## Adjusting the pressure to obtain a given mean nearest-neighbour distance in Mg2AsBr (R3m)

This section describes how I searched for the pressure at which the mean nearest-neighbour distance of Mg2AsBr (R3m) equals 2.52 Å within 0.01 Å, with calculations at the PBE level in VASP. Only 0, 2, 4, 6 and 8 GPa can be used as settings.

A first run at 0 GPa results in 2.58 Å.
The value so far is too high. Since pressure usually brings the atoms closer together, I moved to 4 GPa, which gave 2.52 Å.
The value is within the tolerance, so the search was complete after two runs.